Among 13 crystals that contain molybdenum, one with a formation energy within 0.090 eV/atom of -0.488 eV/atom is sought. Calculations are performed with r2SCAN in VASP 6.6.1 for a single candidate at a time.

Values of the mean nearest-neighbour distance from earlier calculations are listed below for all candidates.

| candidate | structure | mean nearest-neighbour distance (Å) |
|---|---|---|
| Nb2CrMo3 | R-3m | 2.6935 |
| HfTi2MoSi4 | Pmm2 | 2.5660 |
| Ta2MoCN2 | Amm2 | 2.0636 |
| Ta2WMoN4 | P-6m2 | 2.1974 |
| InMoO4 | Cmmm | 1.9804 |
| IrW2MoO8 | Cmm2 | 1.9671 |
| Ti3MoSi8 | Amm2 | 2.4824 |
| ZrV2MoSi4 | Pmm2 | 2.5566 |
| Ti2Ru3MoSi3 | Amm2 | 2.4758 |
| W2Mo | Immm | 2.6414 |
| Nb2MoO8 | Cmm2 | 1.8425 |
| Nb2WMo | P2/m | 2.7828 |
| HfTi2MoN4 | P4mm | 2.1095 |

Earlier results for crystals that contain molybdenum show that those with a larger mean nearest-neighbour distance mostly have a higher formation energy. This guides the choice of candidates.

1. The search begins with Ta2WMoN4, which gives -0.791 eV/atom.
2. As the result falls short of the target, the next candidate should have a larger mean nearest-neighbour distance. Ti2Ru3MoSi3, at 2.4758 Å, is chosen and yields -0.710 eV/atom.
3. Since the result is too low, the search moves to a larger mean nearest-neighbour distance. The candidate ZrV2MoSi4, whose mean nearest-neighbour distance is 2.5566 Å, gives -0.246 eV/atom.
4. A linear estimate from the last two results places the target near a mean nearest-neighbour distance of 2.5145 Å. The nearest remaining candidate is Ti3MoSi8, with 2.4824 Å, which yields -0.427 eV/atom.

This result matches the target within the tolerance, so the crystal is the one being looked for. The search required four runs.